# The electron affinity across single layers and the crystal closest to a target

We search 10 single layers for an electron affinity of 4.1 eV, within 0.1 eV, calculating one candidate after another with PBE+D3(BJ) in Quantum ESPRESSO 7.5.

Earlier calculations give the band gap of each candidate. The table below lists them.

```
candidate    band gap (eV)
LiIO4                2.505
CuI                  2.047
AgI                  2.043
CuTe2Cl              0.822
HgSbS3               1.271
LiPH2O2              5.393
Bi4Te3S3             0.492
AuI                  1.715
K2Pb3C3O9F2          3.230
ZnCd2Cl6             4.051
```

In earlier results for single layers, the electron affinity was mostly smaller where the band gap was larger. This tells us which candidate to try next.

For ZnCd2Cl6, the first candidate, the electron affinity is 3.9 eV. Too low, which points to a smaller band gap. K2Pb3C3O9F2, at 3.230 eV, gives 1.8 eV. The result for K2Pb3C3O9F2 moved away from the target, against the rule of thumb, so band gap is not all that counts. We continue. Since that is too low, we choose CuTe2Cl, with a smaller band gap of 0.822 eV, and obtain 4.2 eV. That matches the target 4.1 eV within the tolerance, so this is the crystal we wanted.